Finding the pressure that gives Al2CuIr (P4/mmm) a target density

We search for the pressure at which the density of Al2CuIr (P4/mmm) reaches 10.19 g/cm³ within 0.02 g/cm³, computing each run with PET-MAD-S 1.6 in UPET. We restrict the calculations to the settings 0, 2, 4 and 8 GPa, since the setup admits no others.

The first run, at 0 GPa, gives 9.71 g/cm³.

The current value is too low. Since pressure raises the density, the search moves to 2 GPa, which gives 9.84 g/cm³.

Drawing a straight line through the last two results, we expect the target at about 7.4 GPa. The run at 8 GPa, the nearest setting, yields 10.18 g/cm³.

The value falls within the tolerance. We stop the search.